Finding the biaxial strain in the (001) plane that gives GeC (zinc blende) a chosen strain normal to the plane

For GeC (zinc blende), the strain normal to the plane should reach 1.258 %, within 0.100 %. The biaxial strain in the (001) plane needed is found with revPBE+D3(BJ) in CP2K 2026.2. Calculations are available only at -2, -1, +1 and +2 %.

At +1 %, the first run gives -0.670 %. The value so far is too low. Since a crystal that is stretched in a plane usually gets thinner across it, the next setting is -2 %, which gives 1.314 %. That lies close enough to the target of 1.258 %, and the search stops here. Interpolation between the runs puts exactly 1.258 % at about -1.92 %.